**A screen of crystals of space group P-3m1 that contain sulfur for a desired maximum zone-centre phonon frequency without LO shift**

The aim is to identify, among 10 crystals of space group P-3m1 that contain sulfur, one with a maximum zone-centre phonon frequency without LO shift of 379.29 cm⁻¹ within 1.00 cm⁻¹, and to this end the candidates are calculated one at a time with r2SCAN+rVV10 in VASP 6.6.1. The table below lists the candidates together with their mean atomic mass, which is already known.

| candidate | mean atomic mass (u) |
|---|---|
| GaInS2 | 62.2 |
| HfSeS | 96.5 |
| PtSnS4 | 73.7 |
| NbPt3S8 | 77.9 |
| ZrHfSe2S2 | 82.0 |
| HfTiS4 | 59.1 |
| HfSnS4 | 70.9 |
| NbSn3S8 | 58.8 |
| SnSeS | 76.6 |
| TiSnS4 | 49.1 |

For crystals of space group P-3m1 that contain sulfur, earlier results indicate that a higher mean atomic mass mostly comes with a lower maximum zone-centre phonon frequency without LO shift. This relation is used to direct the search.

Starting with ZrHfSe2S2, the calculation gives a maximum zone-centre phonon frequency without LO shift of 333.32 cm⁻¹. Since this is too low, a crystal with a lower mean atomic mass is taken next: TiSnS4, with a mean atomic mass of 49.1 u, which gives 379.57 cm⁻¹. The search therefore ends with this crystal, which matches the target of 379.29 cm⁻¹ after two runs.